**Selecting one of the sheets that contain indium by its ionisation energy**

Which of the 8 sheets that contain indium has an ionisation energy within 0.050 eV of 6.370 eV? I calculated the candidates in turn with r2SCAN, using GPAW 26.7.0. Before these calculations, the structures were relaxed with a different method, PBEsol.

The band gap of each candidate is known from earlier calculations and is listed below.

| candidate | band gap (eV) |
|---|---|
| In3Se2S | 2.25 |
| NaInI4 | 1.85 |
| InClO | 3.36 |
| In2Se3 | 0.75 |
| InTe | 1.57 |
| InSe | 2.12 |
| MgIn2Se4 | 1.26 |
| InGeSbTe4 | 0.29 |

For sheets that contain indium, previous results indicate that the band gap and the ionisation energy tend to rise together: where the band gap is larger, the ionisation energy is mostly higher as well. This informs the order of candidates.

Starting with MgIn2Se4, the result is 5.568 eV.

Too low, so InSe was next, as its band gap of 2.12 eV is larger. The result was 5.664 eV.

That is too low, so the next candidate should have a larger band gap: InClO, at 3.36 eV. It gave 8.019 eV.

A linear estimate from the last two results points to a band gap near 2.49 eV. The closest remaining candidate is In3Se2S, at 2.25 eV, which gives 6.388 eV.

This crystal is accordingly the one that was being looked for, and no further candidates need to be examined.